### SiC (zinc blende): choosing the biaxial strain in the (001) plane to obtain a given mean nearest-neighbour distance

To find the biaxial strain in the (001) plane that brings the mean nearest-neighbour distance of SiC (zinc blende) to 1.9013 Å within 0.0020 Å, a series of PBE calculations was run in CP2K 2026.2. Calculations are, however, available only at -2, -1, 0, +1 and +2 %, so the answer must be drawn from these settings alone.

The calculation at 0 % returns 1.8936 Å. +2 % is the setting taken next. The reasoning is straightforward: the value is at present too low, and stretching a crystal usually moves its atoms apart. At +2 % the calculation gives 1.9108 Å.

Taking the last two results to lie on a straight line gives an estimate of about +0.9 %, and the run is made at the nearest available setting, +1 %. It gives 1.9022 Å. The result lies within the tolerance, so no further runs are needed.